The question addressed was which of 14 crystals of space group R-3m would have a minimum direct gap of 1.0 eV with a tolerance of 0.1 eV. Calculations with LDA in Quantum ESPRESSO were performed on one candidate at a time. Structural relaxation had been carried out separately, with PBEsol, prior to these calculations.

Values of the mean atomic mass, already known for every candidate, are given in the table below.

| candidate | mean atomic mass (u) |
|---|---|
| K4TaInCl12 | 49 |
| YAlN2 | 36 |
| CsKH2 | 44 |
| Cs2O | 94 |
| CsRbH2 | 55 |
| CsNaH2 | 39 |
| Ba2IN | 104 |
| CdPbS2 | 96 |
| CdPbSe2 | 119 |
| Zn2Al3GaO8 | 29 |
| SiGe | 50 |
| K4TaAlCl12 | 44 |
| K4BeAs2 | 45 |
| SrMgSe2 | 67 |

Earlier results for crystals of space group R-3m showed that those with a higher mean atomic mass mostly had a smaller minimum direct gap, and this guided the choice of candidates. The first candidate was K4TaAlCl12, whose minimum direct gap came out as 1.3 eV. Being too high, the result led to the choice of CsRbH2, a crystal with a higher mean atomic mass of 55 u, which yielded 2.1 eV. The result for CsRbH2 moved away from the target, contrary to the rule of thumb, which showed that the mean atomic mass was not the only factor. As the value exceeded the target, the next candidate was Cs2O, whose mean atomic mass was higher at 94 u. The result was 1.4 eV. A straight line through the last two results put the target at a mean atomic mass of about 116 u. Of the candidates left, CdPbSe2 came nearest, at 119 u, and it gave 0.6 eV. By a linear estimate from the two latest results, the target corresponds to a mean atomic mass of about 106 u. The closest remaining candidate, Ba2IN at 104 u, yielded 1.0 eV. This crystal matched the target of 1.0 eV, and the search ended after five runs.